Adjusting biaxial strain in the (0001) plane to reach a target mean nearest-neighbour distance for ZrTi4N5 (R-3m)

The aim here is to find the biaxial strain in the (0001) plane for which ZrTi4N5 (R-3m) has a mean nearest-neighbour distance of 2.1011 Å, to within 0.0010 Å. Calculations were carried out with tblite at the GFN1-xTB level. Runs are available at -0.8, 0, +0.8 and +1.6 % and at no other settings.

The initial setting of 0 % results in 2.0942 Å. The value obtained so far is too low. Since stretching a crystal usually moves its atoms apart, the next run was made at +1.6 %, which gives 2.1088 Å. The last two values, joined by a straight line, point to about +0.76 %. Since +0.8 % is the closest available setting, it was used next and gives 2.1015 Å. This lies within the tolerance, and the search ends here.